Among 15 crystals that contain boron, one with a minimum optical phonon frequency of 255.20 cm⁻¹, within 10.00 cm⁻¹, is sought. Candidates are calculated one at a time with PBEsol in the unnamed plane-wave code.

From earlier calculations, the bulk modulus of every candidate is already known.

```
candidate   structure  bulk modulus (GPa)
ScNbB4         P6/mmm              248.66
Mo2BAs          P-6m2              240.43
VMnB2            Amm2              277.64
YAg2B2C        I4/mmm              149.35
AlInB2P4         Amm2              107.93
In3BBiAs3        Amm2               54.61
Ba3BPO3      P6_3/mmc               49.34
OsB2         P6_3/mmc              340.17
SnB3             R-3m              134.11
AlB5Sb6          P3m1               86.66
TaBO4        I4_1/amd              290.98
Al2GaB3As6       P3m1               90.70
Ga3B2P5           R3m              104.96
MoB4             Immm              291.77
TaB2           P6/mmm              318.60
```

For crystals that contain boron, earlier results show that the minimum optical phonon frequency is mostly higher when the bulk modulus is higher, so the next candidate is chosen with that in mind.

The first candidate is AlB5Sb6, and its minimum optical phonon frequency comes out as 37.11 cm⁻¹. That lies below the target. Choosing a higher bulk modulus leads to VMnB2, at 277.64 GPa, which gives 258.03 cm⁻¹. It is therefore the crystal that was sought, and no further candidates need checking.